## Which of the crystals of three elements had the wanted phonon-limited resistivity at 300 K

The goal was to find, among 16 crystals of three elements, a crystal with a phonon-limited resistivity at 300 K of 35.85 μΩ cm, give or take 2.00 μΩ cm. Candidates were calculated one by one with PBEsol in the unnamed code.

For each candidate, the Fermi velocity was known from previous calculations. These values are collected in the following table.

```
candidate              mean Fermi velocity (×10⁵ m/s)
TiMoC2 (P-3m1)                                  3.060
GaInP2 (R-3m)                                   7.159
Ti2RuMo (Heusler)                               4.841
TiNbB (P3m1)                                    2.679
VMoN2 (Imm2)                                    4.120
HfNbSi2 (R-3m)                                  4.027
MgNiSb (half-Heusler)                           6.831
InAgAu (half-Heusler)                          11.267
MgAuSn (half-Heusler)                          10.014
HfVB2 (P4/mmm)                                  6.171
HfWC2 (P-3m1)                                   3.940
TiCoAg2 (P4mm)                                  3.383
HfTi2N (Cmmm)                                   3.716
Ag2AuSb (P-3m1)                                 9.912
CoNiMo2 (Pmmm)                                  3.557
Sc2AsTe (R-3m)                                  4.928
```

For crystals of three elements, earlier results suggested that a higher Fermi velocity usually meant a lower phonon-limited resistivity at 300 K, so the search followed that lead. The calculation for Sc2AsTe, the first candidate, gave 22.42 μΩ cm. The result fell short, so a crystal with a lower Fermi velocity came next. TiNbB, at 2.679 ×10⁵ m/s, gave 35.48 μΩ cm. This crystal met the target, and the search ended there.